We seek the strain along [11-20] under uniaxial stress at which Si6GeSnC6 (R3m) attains a transverse strain of 0.35 % to within 0.04 %, determining it through PBE calculations in the unnamed plane-wave code. Calculations are available only at -2, -1, +1 and +2 %, so the answer has to be drawn from these settings.

A calculation at −1 % provides the starting value of 0.18 %.

The result so far was too low, and since a crystal that is stretched in one direction usually shrinks across it, the next run used −2 %, which gave 0.37 %. The result is therefore close enough to the target, and the search concluded after two runs.